# Finding the pressure that gives HgSiO3 (C2/m) a chosen density

I want to find the pressure at which HgSiO3 (C2/m) has a density of 7.82 g/cm³, within 0.03 g/cm³. For this I use PBE in VASP. Keep in mind that the only settings I am able to compute are 0, 2, 4 and 6 GPa.

At 0 GPa I obtain 7.54 g/cm³.

I have a value that is too low. Because pressure raises the density, the next setting to try is 2 GPa, and it yields 7.72 g/cm³.

The linear estimate from the last two runs is about 3.1 GPa. The nearest setting I can use is 4 GPa, and there I obtain 7.89 g/cm³.

Between 2 GPa and 4 GPa there is no further setting to try, and the target 7.82 g/cm³ lies between their results. Neither result is within the tolerance. I take 4 GPa as the closest, giving 7.89 g/cm³, and estimate by a straight line that 3.2 GPa would hit the target.